Target: a band gap of 1.425 eV, within 0.100 eV. Candidates: 14 crystals of space group P1. Method: LDA in CP2K, one candidate per run. Values of mean nearest-neighbour distance for each candidate, from earlier calculations, are listed below.

```
candidate	mean nearest-neighbour distance (Å)
GaIn3Te3Se	2.9025
SiGe3N4O2	1.7142
Ga4In2SbAs3P2	2.4175
ScTiInSiO7	1.7683
Si3Ge5SnPb	2.4239
Si6GeSnC4	1.9815
AlGa3In2AsP5	2.3822
Si2Se3S	2.2040
Ge2SnTe2Se	2.7156
Cd2GeSnAs4	2.4877
GaAg2BSe3S	2.1561
ScInSiSnO7	1.8062
Na2ZnSnO4	2.1048
GaAg2BSeS3	2.1195
```

In earlier results for crystals of space group P1, mean nearest-neighbour distance and band gap mostly change in opposite directions. Candidates are chosen accordingly.

First run: Cd2GeSnAs4, with a band gap of 0.000 eV.

Below target. Next is GaAg2BSeS3, with a smaller mean nearest-neighbour distance (2.1195 Å). Result: 1.371 eV.

The result matches the target, which identifies this crystal as the one sought and ends the search.